We look for the pressure that gives SiO2 (Cc) a lattice parameter b of 8.34 Å, to within 0.04 Å. Each run is a Vashishta calculation in LAMMPS 22 Jul 2025. Only a limited set of settings is available. It consists of 0, 3, 6 and 9 GPa.

First try: 0 GPa. This gives 8.61 Å. Our value is too high. Because pressure usually shortens the lattice parameters, the search moves toward 6 GPa. That run gives 8.05 Å.

Draw a straight line through the last two results. It hits the target at about 2.9 GPa. We run the nearest setting, 3 GPa, and get 8.31 Å. It meets the tolerance. In total the search took three runs.